Runs with PBE in the unnamed code are used to find the share of Si replaced by Ge at which the mean nearest-neighbour distance of Si2Sn (C2/m) equals 2.50 Å within 0.01 Å. Calculations are available only at the following settings: 0, 25, 50, 75 and 100 %.

We start at 75 % and obtain 2.52 Å. The result exceeds the target. A second run at 25 %, needed to find the direction, yields 2.47 Å. From the last two runs, a linear estimate gives about 55 %. The closest available setting, 50 %, yields 2.50 Å. The result is close enough to the target of 2.50 Å, and the search stops here.